The aim is the strain along [001] under uniaxial stress that brings the electron mean free path at 300 K of LaB6 (Pm-3m) to 20.30 nm, within 0.20 nm. Calculations with PBEsol in the unnamed code answer this. Calculations are available only at 0, +1, +2 and +3 %.

At 0 %, the first run yields 24.28 nm. The first run used an extreme setting and gave a value above the target, so only settings on one side remain. The next is +1 %, which gives 22.91 nm.

A linear estimate from the last two runs puts the target at about +2.9 %. The nearest setting available is +3 %, which gives 20.29 nm. This is within tolerance of the target, and the search ends.